Goal: among 12 crystals of three elements, find one whose effective hole mass is 1.28 mₑ, allowing 0.04 mₑ either way. We run WC in Elk for one candidate at a time. We relaxed the structures with PBE first and then ran the calculations on them. For each candidate, the band gap is already known from earlier calculations:

\begin{tabular}{lrr}
\hline
candidate & structure & band gap (eV) \\
\hline
LiInTe2 & P-4m2 & 0.72 \\
Na4BrCl3 & I4/mmm & 4.59 \\
NaLiS & half-Heusler & 2.94 \\
Sc2InN3 & P-3m1 & 0.99 \\
YAlO3 & cubic perovskite & 2.79 \\
Al4As3P & P-43m & 1.27 \\
Li3SI & R3 & 3.42 \\
Al4AsP3 & P-43m & 1.19 \\
Sc2GaN3 & P-3m1 & 0.76 \\
K3SI & R3 & 1.83 \\
Al2CS & R3m & 0.84 \\
ScInN2 & R-3m & 1.81 \\
\hline
\end{tabular}

For crystals of three elements, earlier results suggest that the band gap and the effective hole mass tend to rise together: a larger band gap mostly means a larger effective hole mass. That guides which candidate to try.

Our first calculation is for ScInN2. The result is 0.41 mₑ. That is too low, so we pick a crystal with a larger band gap next: Na4BrCl3, whose band gap is 4.59 eV. It gives 1.29 mₑ. So this crystal matches within the tolerance, and the search stops here.